The question was which of 12 crystals with the half-Heusler structure would reach an elastic constant C44 of 16.1 GPa, to within 4.0 GPa. To answer it, the elastic constant C44 was calculated for one candidate after another with LDA, using GPAW. From earlier calculations, the formation energy of every candidate was already known. These values are listed below.

\begin{tabular}{lr}
\hline
candidate & formation energy (eV/atom) \\
\hline
ZrAlAu & -0.6549 \\
TiCoP & -1.1679 \\
YCdPb & -0.2408 \\
YZnPb & -0.3382 \\
TiCoBi & -0.4357 \\
HfNiGe & -0.8384 \\
HfPdSi & -0.8012 \\
LuHgSn & -0.3313 \\
TiAlAu & -0.5112 \\
TiPdGe & -0.6928 \\
ZrRhAs & -1.0581 \\
HfAlAu & -0.5937 \\
\hline
\end{tabular}

Among crystals with the half-Heusler structure, a higher formation energy had mostly come with a lower elastic constant C44 in earlier results, so this trend was followed when picking candidates. First, ZrRhAs was calculated, giving an elastic constant C44 of 76.3 GPa. The value was too high. The next candidate therefore had a higher formation energy: ZrAlAu, with -0.6549 eV/atom, which gave 68.8 GPa. Because the result was too high, the search turned to a higher formation energy. YCdPb, with a formation energy of -0.2408 eV/atom, gave 9.3 GPa. A linear estimate from the last two results placed the target at a formation energy of about -0.2881 eV/atom. The nearest candidate left was LuHgSn (-0.3313 eV/atom), which gave 1.9 GPa. With LuHgSn, the value moved away from the target instead of toward it. This showed that the formation energy alone did not decide the result, and the search was continued. To bring the value up, a candidate with a lower formation energy was needed. The choice was TiCoBi, at -0.4357 eV/atom, and its result was 52.0 GPa. From a straight line through the last two results, the target corresponded to a formation energy of about -0.3609 eV/atom. Among the candidates left, YZnPb was nearest at -0.3382 eV/atom. Its result was 14.0 GPa. This matched the target of 16.1 GPa, and the search was stopped.